The aim is to establish the biaxial strain in its plane for which the work function of TaS2 (single layer) lies within 0.005 eV of 6.151 eV. To this end, runs at several settings were made with r2SCAN in the unnamed code. The available settings are restricted to 0, +1, +2 and +4 %, and no intermediate values can be computed.

The first run, at 0 %, gives 6.063 eV. The next run uses +2 % and gives 6.113 eV. It was chosen because the first run, at a setting at one end of the range, had given a value that was too low, which left only settings on one side. A linear estimate from the last two results places the target near +3.5 %. The run is therefore made at +4 %, the closest setting available, and yields 6.154 eV. The deviation from the target is within the tolerance, and the search ends here.